**Finding the thickness of a film with (10-10) faces for a set mean nearest-neighbour distance in CuCl (wurtzite)**

Runs with PBE in Quantum ESPRESSO determine the thickness of a film with (10-10) faces at which CuCl (wurtzite) has a mean nearest-neighbour distance of 2.2619 Å, within 0.0020 Å. Only the settings 6.6, 10, 13.3 and 16.6 Å are available for this search.

At 16.6 Å, the first calculation gives 2.2917 Å. The first result, from a setting at the end of the range, lies above the target. The remaining settings all lie on one side, and the search picks 10 Å from them. This run returns 2.2778 Å. Continuing the same way, the search tries 6.6 Å, which yields 2.2610 Å. The value falls within the tolerance of the target, which ends the search.